## Crystals that contain zirconium: selection by density of states near the Fermi level

For 12 crystals that contain zirconium, the question is which one reaches a density of states near the Fermi level of 0.71 states/eV per atom within 0.04 states/eV per atom. One candidate after another is calculated with LDA, using Elk 10.4.9. The crystal structures were relaxed beforehand with r2SCAN.

Each candidate's mean atomic mass, known beforehand, is given in the following table.

```
candidate    structure  mean atomic mass (u)
Zr2AlC        P6_3/mmc                 55.36
Zr2TaN3         I4/mmm                 67.57
Zr2Rh           I4/mcm                 95.12
Zr4O             Pm-3m                 76.18
ZrS2          fluorite                 51.78
ZrNb3Al2C2        P3m1                 55.99
ZrVW              Imma                108.67
ZrAg            P4/nmm                 99.55
Zr3Cu       Cu3Au type                 84.30
ZrNi              Cmcm                 74.96
ZrTaW             Imma                152.00
ZrRuSi           P-62m                 73.46
```

For crystals that contain zirconium, earlier results indicate that the density of states near the Fermi level is mostly higher where the mean atomic mass is higher. This trend guides the choice. The search starts with ZrRuSi, whose density of states near the Fermi level is found to be 0.46 states/eV per atom. The value is below the target. Moving to a higher mean atomic mass, the search turns to Zr3Cu (84.30 u), which gives 1.25 states/eV per atom. According to a linear estimate from the last two results, the target corresponds to a mean atomic mass of about 76.89 u. The nearest remaining candidate is Zr4O, at 76.18 u, which yields 0.79 states/eV per atom. Joining the last two results by a straight line gives a mean atomic mass of roughly 74.77 u for the target. With a mean atomic mass of 74.96 u, ZrNi is the closest of those left, and its result is 0.68 states/eV per atom. This crystal is therefore the one sought, and the search ends.